The aim was to find which of 9 films that contain aluminium has an electron affinity of 3.43 eV, within 0.06 eV. Candidates were calculated one after another using LDA in CP2K. The geometries come from an earlier relaxation with PBEsol.

Previous calculations give the band gap of all candidates. They are summarised in the table that follows.

```
candidate           crystal structure   film  band gap (eV)
AlGa2InSb4(11-20)                P3m1  6.6 Å          0.458
AlGa3As2P2(11-20)                 R3m  9.8 Å          0.771
KAlTe2(101)                    I4/mcm  5.3 Å          2.117
Al2GaIn3As3P3(010)                 Cm  6.1 Å          0.443
Al2O3(110)                       C2/m  8.5 Å          3.295
AlGaInSb2P(110)                C222_1  5.7 Å          0.654
Al2Ga3Sb3As2(010)                  Cm  8.4 Å          0.777
Al2B3P5(010)                       Cm  3.4 Å          1.487
AlGa2As3(11-20)                  P3m1  6.0 Å          0.208
```

The search is guided by a trend seen in earlier results for films that contain aluminium. In these, a larger band gap is mostly accompanied by a smaller electron affinity. The first calculation, for Al2Ga3Sb3As2(010), gave 4.18 eV. The last result exceeded the target. We therefore moved to a larger band gap and calculated Al2B3P5(010) (1.487 eV), obtaining 4.36 eV. For Al2B3P5(010), the result went in the wrong direction. The band gap alone therefore does not settle the outcome. To lower the result, the next candidate needed a larger band gap. Al2O3(110), with 3.295 eV, gave 3.44 eV. It is therefore the crystal that was looked for. The search required three runs.